Finding the pressure at which the minimum direct gap of GaInCu2S4 (I-42m) is 1.56 eV, within 0.01 eV, took several HSE06 calculations in VASP, which I describe below. I should add that I can only run the calculations at 0, 1.5, 3, 4.5 and 6 GPa and at nothing in between.

To begin with I tried 0 GPa, which gave 1.47 eV. With the first run at the very end of the range and its value too low, there was just one direction left to go. 3 GPa came next and gave 1.62 eV. A linear estimate from the last two runs gives roughly 1.8 GPa, and since 1.5 GPa is the nearest available setting, I ran that and obtained 1.56 eV. Since this lies within the tolerance, the search was complete after three runs.

Here are all the runs I just described, in the order I made them:

| pressure (GPa) | minimum direct gap (eV) |
|---|---|
| 0 | 1.47 |
| 3 | 1.62 |
| 1.5 | 1.56 |